For Na (hcp), we look for the share of Na replaced by Mg that gives a lattice parameter a of 3.34 Å within 0.03 Å. Each run is a calculation with PET-OMAD-S in UPET 0.3.1. Runs are available at 0, 16.7, 66.7, 83.3 and 100 % and at no other settings.

The run at 0 % serves as a starting point and gives 3.72 Å.

An initial value above the target, obtained at the limit of the range, left settings on only one side to try. Next was 66.7 %: 3.32 Å.

Since this is within the tolerance, the search is complete.